The goal here is to find, among 13 crystals that contain boron, a crystal with an elastic constant C33 of 445.6 GPa, within 10.0 GPa. Each candidate is calculated separately with PBE in the unnamed code. From earlier calculations, the candidates have the following values of volume per atom.

| candidate | structure | volume per atom (Å³) |
|---|---|---|
| LaGaB2O6 | R3 | 12.04 |
| InBP2 | P3m1 | 18.38 |
| BPO4 | I-4 | 11.00 |
| In3BAs2P2 | R3m | 24.12 |
| GaB5P6 | P31m | 13.02 |
| GaInBAs3 | P3m1 | 22.22 |
| HfB2 | P6/mmm | 9.96 |
| Mg6Zn2BN | P4/mmm | 17.44 |
| InBSb2 | P-4m2 | 26.47 |
| AlBP2 | P3m1 | 16.14 |
| InB3N4 | P3m1 | 8.06 |
| ScAlB2N4 | P-42m | 9.00 |
| AlBSb2 | R3m | 24.14 |

We can narrow the search with a trend seen in earlier results for crystals that contain boron: those with a larger volume per atom mostly have a lower elastic constant C33.

We begin with AlBSb2. Its elastic constant C33 comes out as 153.7 GPa.

The value lies below the target. We therefore choose a crystal with a smaller volume per atom, namely LaGaB2O6 (12.04 Å³), which gives 114.5 GPa.

The result for LaGaB2O6 moved away from the target, against the rule of thumb. So the volume per atom is not all that counts. The search goes on. Since the result is below the target, we look for a smaller volume per atom. InB3N4, at 8.06 Å³, gives 574.2 GPa.

The linear estimate from the last two results is a volume per atom of about 9.17 Å³. The closest remaining candidate is ScAlB2N4, with 9.00 Å³, and it yields 436.0 GPa.

Since this is close enough to 445.6 GPa, we have found the crystal and stop here after four runs.